This entry searches 10 crystals of space group P3m1 that contain platinum for one whose elastic constant C12 is 116.1 GPa to within 3.0 GPa. Candidates are calculated one after another with PBEsol, using the unnamed plane-wave code.

For each candidate the formation energy is already known from earlier calculations, and these values are collected in the following table.

| candidate | formation energy (eV/atom) |
|---|---|
| Al3NiPt | −0.7966 |
| TiAl2Pt | −0.4308 |
| CuPtIrRu | 0.0666 |
| Al3CuPt | −0.6049 |
| Al2CuPt | −0.2644 |
| Ti2AlPt | −0.4526 |
| AlCuPt2 | −0.3247 |
| AlCuPt | −0.3447 |
| Pt2RhIr | 0.0326 |
| Cu3AgPt2 | −0.0590 |

Earlier results for crystals of space group P3m1 that contain platinum point to a tendency for the elastic constant C12 to be higher when the formation energy is higher, and the search makes use of this.

The calculation for Pt2RhIr, the first candidate, yields an elastic constant C12 of 218.9 GPa. The value is too high, which points to a lower formation energy. The next choice, Al3CuPt at −0.6049 eV/atom, yields 92.6 GPa. By a linear estimate from the last two results, the target corresponds to a formation energy near −0.4863 eV/atom. The closest remaining candidate is Ti2AlPt (−0.4526 eV/atom), which yields 117.5 GPa. This result lies within the tolerance, and the crystal is the one sought.